Finding a target mean nearest-neighbour distance among crystals of space group R3m

Among 10 crystals of space group R3m, which one has a mean nearest-neighbour distance of 2.8355 Å to within 0.0300 Å? We calculate the mean nearest-neighbour distance with LDA in SIESTA, taking one candidate at a time. The mean atomic mass of each candidate is already known and is listed in the table below.

```
candidate,mean atomic mass (u)
Al5In2Sb2As5,70.2
Cd5TeSe2S2,91.2
Hf2Ti2MoN5,61.9
AlGaSbAs,73.3
TiRuCN,43.7
W3MoS8,75.3
PbSb2Te2S2,110.0
Si9Ge5,44.0
GaInTe2,109.9
GeBiSbSe4,102.8
```

Among crystals of space group R3m, a higher mean atomic mass mostly goes with a larger mean nearest-neighbour distance, as earlier results show. This tells us which candidates to try first.

Starting with AlGaSbAs, we obtain a mean nearest-neighbour distance of 2.5050 Å.

We are below the target, so a crystal with a higher mean atomic mass comes next. For GeBiSbSe4, with 102.8 u, the value is 2.8208 Å.

This crystal therefore meets the target of 2.8355 Å within the tolerance, and the search ends after two runs.